**Search among crystals of space group P-4m2 for a specified effective electron mass**

To find which of 8 crystals of space group P-4m2 has an effective electron mass of 0.267 mₑ within 0.020 mₑ, calculations with r2SCAN in VASP were carried out candidate by candidate. Prior to these calculations, the structures were relaxed with PBE.

Values of the minimum direct gap, obtained in earlier calculations, are available for all candidates and are listed below.

```
candidate,minimum direct gap (eV)
Zr2HfTiSe8,0.365
Zr2HfTiS8,0.605
Cd2TeS,0.864
ScAlN2,3.366
Zr2HfTiO8,2.662
ZrTi3O8,2.573
ZrGeO4,1.455
AlBN2,3.607
```

For crystals of space group P-4m2, earlier results indicate that the effective electron mass is mostly larger where the minimum direct gap is larger. This was taken into account when the candidates were chosen.

1. The search was begun with Zr2HfTiSe8, for which 0.203 mₑ was obtained.
2. This result is too low, so a candidate with a larger minimum direct gap was taken next: Zr2HfTiS8, with a minimum direct gap of 0.605 eV. It gave 0.277 mₑ.

This crystal was therefore identified as the one sought, after two runs.